A chosen maximum zone-centre phonon frequency without LO shift sought among crystals of space group P3m1 that contain tellurium

Among 10 crystals of space group P3m1 that contain tellurium, one with a maximum zone-centre phonon frequency without LO shift of 169.33 cm⁻¹, within 10.00 cm⁻¹, was to be found. Candidates were calculated one at a time with PET-OMat-S+D3(BJ) in UPET.

Known values of the mean atomic mass for all candidates are listed below.

| candidate | mean atomic mass (u) |
|---|---|
| Al8Te2Se3S3 | 50 |
| Hg3TeS2 | 132 |
| HgZnTe2 | 130 |
| Ga4TeSeS2 | 69 |
| Al8Te4Se3S | 62 |
| Bi2TeSe | 156 |
| Ga8Te2Se3S3 | 72 |
| Bi5SbTe7Se2 | 148 |
| In8Te2Se3S3 | 94 |
| CdHgTeS | 118 |

Among crystals of space group P3m1 that contain tellurium, earlier results indicate that the maximum zone-centre phonon frequency without LO shift is mostly lower where the mean atomic mass is higher. This served as a guide in the search.

The first calculation was done for Bi2TeSe and gave a maximum zone-centre phonon frequency without LO shift of 159.18 cm⁻¹.

Too low, so the search moved to a lower mean atomic mass, choosing Bi5SbTe7Se2 at 148 u. It gave 164.75 cm⁻¹.

The target of 169.33 cm⁻¹ is met within the tolerance, so this crystal is the one that was sought.